At which uniaxial strain along z does the energy above the undeformed crystal of PbO2 (rutile) reach 5.7 meV/atom, within 0.4 meV/atom? This is answered with PBE calculations in the unnamed code. The available settings are limited to +0.6, +1.2, +1.8, +2.4 and +3 %.

At +3 % the result is 9.1 meV/atom. The value is too high. Since the energy rises as the crystal is deformed further, the next setting is +1.8 %, which gives 3.4 meV/atom.

Since the target falls between the results at +1.8 % and +3 %, the next run is at +2.4 %. It gives 5.9 meV/atom. The result lies within tolerance. Total: three runs.